**A beginner's guide to choosing among crystals of space group P6/mmm by density**

Our question: among 15 crystals of space group P6/mmm, which one has a density of 3.1 g/cm³, to within 0.3 g/cm³? Each candidate is calculated separately with PBE in VASP. We already have the mean atomic mass for all the candidates, as listed here.

```
candidate  mean atomic mass (u)
InAs2                        88
Cs2TaGa                     129
AlC                          19
Si5C                         25
YHf2Ge3                     111
La3Si2O                      81
V3Se4F                       61
Li2Y2Sn                      62
In2SbSe3                     98
Al6Pt                        51
Ir3RuB2                     117
Li2AlO                       14
Sr2MgAl3                     47
Ag3Cl2                       79
DyGaH4                       39
```

Earlier results for crystals of space group P6/mmm show that those with a higher mean atomic mass mostly have a higher density. We can use this to guide our choice. Starting with V3Se4F, we get a density of 5.6 g/cm³. To bring the value down toward the target, we try DyGaH4, with a lower mean atomic mass of 39 u. The result is 6.4 g/cm³. Against our expectation, DyGaH4 gives a result further from the target. Clearly more than the mean atomic mass matters here, and we carry on. To bring the value down toward the target, we try Li2AlO, with a lower mean atomic mass of 14 u. The result is 2.0 g/cm³. From a linear estimate through the last two points, the target lay near a mean atomic mass of 20 u. The nearest candidate left was AlC, with 19 u. Its result was 2.3 g/cm³. We are below the target, so we go to Si5C, whose mean atomic mass of 25 u is higher. This gives 3.2 g/cm³. This is within the tolerance of the target, so this crystal is the one we were looking for.